## Exercise: choosing among crystals of space group R3m by minimum direct gap

Problem: 9 crystals of space group R3m are candidates for a minimum direct gap of 1.88 eV, within 0.06 eV. We calculate them one by one with LAK in VASP. All crystal structures had first been relaxed with r2SCAN+D3(BJ). The candidates, with their known mean atomic mass:

| candidate | mean atomic mass (u) |
|---|---|
| BiSb3Te3Se3 | 119.4 |
| BiSbTe2Se | 133.0 |
| Mo4Se7S | 80.7 |
| ScSbTe2Se | 100.2 |
| MoS2 | 53.4 |
| InSbTe2Se | 114.2 |
| MoSeS | 69.0 |
| WSeS | 98.3 |
| GaInSe2 | 85.6 |

Earlier results for crystals of space group R3m show that a higher mean atomic mass mostly goes with a smaller minimum direct gap. This guides the choice.

The first candidate is MoSeS, with a minimum direct gap of 1.74 eV.

The result is below the target, so we move to a lower mean atomic mass and take MoS2, at 53.4 u. Result: 1.86 eV.

Its value matches 1.88 eV within the tolerance, so this is the crystal looked for.